Among 15 crystals of space group Fm-3m, which one has a transverse speed of sound of 4.04 km/s, within 0.10 km/s? r2SCAN calculations in VASP 6.6.1 are run for one candidate at a time.

The mean atomic mass of each candidate is already known:

| candidate | mean atomic mass (u) |
|---|---|
| Nb3Ag | 96.65 |
| Ba2NbAlO6 | 49.05 |
| Sr2NbAlO6 | 39.11 |
| BaNb2PbO6 | 62.63 |
| LaMg3 | 52.96 |
| Rb2PtCl6 | 64.30 |
| Ba2BiAsO6 | 65.46 |
| K2ReI6 | 113.98 |
| Cs2SnI6 | 127.33 |
| Ba2YTaO6 | 64.05 |
| Sr2LuFeO6 | 50.20 |
| Ti6AlSnC2 | 45.69 |
| CaNb2O6 | 35.76 |
| Sr2FeRuO6 | 42.81 |
| W3Mo | 161.87 |

For crystals of space group Fm-3m, earlier results indicate that the transverse speed of sound is mostly lower where the mean atomic mass is higher. The search uses this to decide which candidate to try.

The search starts with Ba2YTaO6. The result is 3.53 km/s. Too low, so the search moves to a lower mean atomic mass. Ba2NbAlO6 has 49.05 u and gives 4.05 km/s. This is the one that was looked for, with the target of 4.04 km/s met.